# Matching a required minimum direct gap within a set of crystals that contain lead

Our goal is a crystal with a minimum direct gap of 0.7 eV, allowing 0.1 eV either way. There are 12 crystals that contain lead to choose from, and each calculation, done with r2SCAN in VASP, covers one of them. Keep in mind that the geometries come from an earlier relaxation with PBE. For every candidate the mean atomic mass is already known. Here it is:

| candidate | structure | mean atomic mass (u) |
|---|---|---|
| Zr2SnPbO6 | Pmm2 | 60.4 |
| PbBiClO2 | Cmcm | 96.7 |
| SrZr2PbO6 | I-42m | 57.3 |
| ZnHgPb6Te8 | P2/m | 158.1 |
| Cs2Pb2I3Cl3 | Pmm2 | 116.7 |
| HfTiPb2S6 | Pmm2 | 83.3 |
| Pb6TeSe3S2 | Cm | 139.3 |
| CaZrHfPbO6 | F-43m | 61.3 |
| SrHf2PbO6 | Pmm2 | 74.8 |
| CaZr2PbO6 | Pmm2 | 52.6 |
| Ga2PbO4 | Ama2 | 58.7 |
| MoPbO4 | Cmmm | 61.2 |

Among crystals that contain lead, a higher mean atomic mass has mostly gone with a smaller minimum direct gap in earlier results, which tells us where to look. Our first calculation is for PbBiClO2, and it gives a minimum direct gap of 2.5 eV. Since the result exceeds the target, the next candidate has a higher mean atomic mass. This is Pb6TeSe3S2 (139.3 u), which gives 1.1 eV. The last two results define a straight line that meets the target at a mean atomic mass of around 151.5 u. The nearest remaining crystal is ZnHgPb6Te8 (158.1 u), which gives 0.7 eV. This crystal meets the target, and we have found it after three runs.